So for FePt3 (P4/mmm), we're looking for the pressure where the volume per atom comes out at 13.99 Å³, within 0.01 Å³. The runs are PBEsol, done in VASP. Runs are possible at 0, 1.5, 3, 4.5 and 6 GPa. That's the full list.

At 1.5 GPa, the result is 14.21 Å³. That's our starting point. The last value was too high. We know pressure lowers the volume per atom. That tells us the side to search. 3 GPa is next, and it gives 14.13 Å³. Draw a straight line through the last two runs. It hits the target at about 5.6 GPa. The nearest setting we can use is 6 GPa. There we get 13.99 Å³. That is within the tolerance. We stop here.